**A target density among crystals that contain aluminium**

A density of 4.158 g/cm³, within 0.100 g/cm³, is sought among 11 crystals that contain aluminium. Candidates are calculated one after another with rigid-ion Morse in LAMMPS 22 Jul 2025.

The mean atomic mass is already available for each candidate. It is shown in the table.

```
candidate	mean atomic mass (u)
BaAl2SnO6 (P4/mmm)	40.60
MgAl2O4 (R3m)	20.32
MnAl2O4 (spinel)	24.70
MgSc3ZnAlO8 (R3m)	27.11
MgScZnAl3O8 (R3m)	24.54
Al2SiO5 (P-1)	20.26
NdAlO3 (cubic perovskite)	43.84
ScAl3O6 (P-3m1)	22.19
Mg4ScAlO7 (P6_3/mmc)	21.63
BaAl2SnO6 (R32)	40.60
Sr3CaAl6O13 (R3m)	29.25
```

Among crystals that contain aluminium, a higher mean atomic mass mostly goes with a higher density, according to earlier results. The search made use of this.

The search begins with MgScZnAl3O8, which gives 4.056 g/cm³. The result is too low. The next crystal, MnAl2O4, has a higher mean atomic mass of 24.70 u. It yields 4.193 g/cm³. The crystal meets the condition. The search took two runs.